Screening films with (010) faces by electron affinity

Which of 10 films with (010) faces has an electron affinity of 3.94 eV, within 0.10 eV? The electron affinity is calculated with r2SCAN in GPAW, one candidate at a time. Earlier calculations already provide the mean nearest-neighbour distance for each candidate. These values are:

```
candidate	crystal structure	film	mean nearest-neighbour distance (Å)
AlIn2As2P(010)	Imm2	18.7 Å	2.4883
Ga3As2P(010)	Imm2	11.8 Å	2.3932
ZnSiAsP(010)	Cc	7.7 Å	2.2967
AlGa2As3(010)	Imm2	12.1 Å	2.4402
BaSnS2(010)	P2_1/c	6.2 Å	2.6808
Ga2InAs3(010)	Imm2	18.7 Å	2.4773
Sr3P4(010)	Fdd2	8.6 Å	2.5870
TiSiO4(010)	Pmc2_1	15.3 Å	1.6571
CaCl2(010)	Pnnm	16.0 Å	2.7134
AlAgO2(010)	Pna2_1	10.3 Å	1.8800
```

Earlier results for films with (010) faces show that those with a larger mean nearest-neighbour distance mostly have a smaller electron affinity. This guides the choice of candidates.

For AlGa2As3(010), the first candidate, the electron affinity comes out at 4.12 eV. Too high. Next is AlIn2As2P(010), whose mean nearest-neighbour distance is larger at 2.4883 Å. Result: 3.89 eV. The search therefore ends: this is the crystal sought.